Finding the strain along a shortest lattice vector under uniaxial stress that gives WMoSe2S2 (single layer) a chosen electron affinity

For WMoSe2S2 (single layer), an electron affinity of 4.033 eV is targeted, with a tolerance of 0.007 eV. The strain along a shortest lattice vector under uniaxial stress is varied, and each setting is calculated with PBE in GPAW 26.7.0. The available runs cover the settings 0, +0.8, +1.6 and +3.2 %. No other setting can be run.

Starting at 0 %, the calculation returns 3.997 eV.

The first run was made at an extreme setting. Its result was too low. This left only the settings on one side as candidates. The next choice was +0.8 %, which gave 4.029 eV. With this result, the target of 4.033 eV is met within the tolerance. The search is complete.